Looking through crystals of space group P3m1 for a crystal with a given minimum direct gap

Using VASP with r2SCAN, we go through 10 crystals of space group P3m1, one at a time, to find a minimum direct gap of 0.89 eV within 0.08 eV.

Earlier work has given us the formation energy for all candidates, shown in the following table.

| candidate | formation energy (eV/atom) |
|---|---|
| HfSi3O8 | -3.117 |
| Zn6Te2Se3S | -0.729 |
| AlGaInP3 | -0.513 |
| Zn5Cd3S8 | -0.880 |
| Y3Sc2AlN6 | -1.866 |
| MgCdS2 | -1.225 |
| Al5In3Sb8 | -0.225 |
| ZnS | -0.983 |
| AlIn3N4 | -0.420 |
| B3SbAs2 | 0.103 |

For crystals of space group P3m1, earlier results suggest a simple guide: a higher formation energy usually comes with a smaller minimum direct gap.

The search begins with HfSi3O8, which gives 5.05 eV.

We need to come down, so we try a higher formation energy: Al5In3Sb8 at -0.225 eV/atom, which gives 0.67 eV.

Linear estimate from the last two results: a formation energy of about -0.370 eV/atom. The nearest remaining candidate is AlIn3N4, with -0.420 eV/atom, and it gives 0.60 eV.

The result for AlIn3N4 moved away from the target, against the rule of thumb, so the formation energy is not all that counts. The search goes on. Since the result is below the target, we pick a crystal with a lower formation energy, namely Zn6Te2Se3S (-0.729 eV/atom). It gives 0.92 eV.

That meets the target of 0.89 eV, and this crystal is the one we were after.